# The minimum direct gap as a criterion for choosing among films that contain silicon

We seek, among 17 films that contain silicon, a crystal whose minimum direct gap is 5.7 eV, to within 0.2 eV. Candidates are calculated one after another with PBE in Quantum ESPRESSO.

Earlier calculations give the mean nearest-neighbour distance of every candidate. These values are collected in the following table.

```
candidate,crystal structure,film,mean nearest-neighbour distance (Å)
HfSiC2(11-20),R3m,6.6 Å,1.9261
Mg6SiGe2(100),Immm,4.5 Å,2.7010
HfSiO4(010),Cmmm,9.8 Å,1.8695
ZnSiN2(11-20),R3m,9.3 Å,1.7699
Sc2Si2O7(110),C2/m,15.4 Å,1.7197
MgSiN2(100),Pna2_1,10.6 Å,1.7896
SiO2(100),Pna2_1,5.1 Å,1.6289
Si4Br(111),–,"13 Å, H-capped, Br at the surface",2.3165
SiS2(110),I-42d,8.0 Å,2.0796
SiGeO4(010),P2_1/c,4.4 Å,1.7517
CdSiO3(100),C2/m,6.7 Å,1.7667
Si5Te2S8(110),–,"10 Å, Te at the surface",2.1686
SnGeSiC(11-20),R3m,3.8 Å,2.0157
ZrSiC2(010),Pmc2_1,6.2 Å,1.9683
SiGeN2O(010),Cc,11.4 Å,1.6975
Mg2SiSnN4(100),I-4,4.7 Å,1.9045
SiCO4(110),C222_1,4.5 Å,1.4404
```

Among films that contain silicon, a larger mean nearest-neighbour distance has in earlier results mostly gone together with a smaller minimum direct gap. The search draws on this tendency. For Si5Te2S8(110), the first candidate, the calculation yields 1.7 eV. The result falls short of the target. We therefore turn to SiCO4(110), whose mean nearest-neighbour distance of 1.4404 Å is smaller. Its value is 6.5 eV. The straight line through the previous two results points to a mean nearest-neighbour distance of about 1.5618 Å. The nearest candidate left is SiO2(100), whose mean nearest-neighbour distance is 1.6289 Å. The result is 5.6 eV. With this result the target is met within the tolerance. This crystal is the answer, and the search took three runs.